## Finding the thickness of a film with (10-10) faces that gives ZnS (wurtzite) the wanted band gap

We look for the thickness of a film with (10-10) faces that brings the band gap of ZnS (wurtzite) to 2.335 eV, with a tolerance of 0.006 eV. The calculations use PBE+D3 as implemented in VASP. The geometries were taken from an earlier relaxation carried out with PBEsol. The calculations are limited to a fixed set of settings, namely 6.6, 9.8, 13.1 and 16.4 Å.

At 9.8 Å, the starting point, the result is 2.369 eV. The value is above the target. One run alone cannot tell us the direction, so we try 13.1 Å next and obtain 2.334 eV. That is within the tolerance, so the search stops here.